We want to find the biaxial strain in the (0001) plane at which the mean nearest-neighbour distance of ScGaIn4N6 (P3m1) reaches 2.074 Å, within 0.001 Å. To answer this, we run LDA calculations in VASP 6.6.1. The settings open to us are limited to 0, +0.5, +1 and +1.5 %, so only these can be considered.

At 0 %, the first calculation yields 2.070 Å. We know that stretching a crystal usually moves its atoms apart. With the current value too low, this points to +1 % as the next setting, and the run there gives 2.077 Å. A straight line through the last two runs reaches the target at about +0.57 %. The nearest setting available is +0.5 %, which gives 2.074 Å. That lies close enough to the target of 2.074 Å, and the search is complete after three runs.